Using VASP with PBEsol, I looked for the share of O replaced by N at which the lattice parameter c of NbCrO4 (I-4m2) came to 9.696 Å, allowing a deviation of 0.020 Å. The set of settings open to calculation was 0, 5, 12.5 and 25 %, and nothing else.

The first run, at 0 %, gave 9.449 Å. The result from the first run, made at an end setting, was too low. Because no setting existed past that end, the search could only continue in one direction, and 12.5 % gave 9.696 Å. That was within the tolerance of the target, so the search stopped there.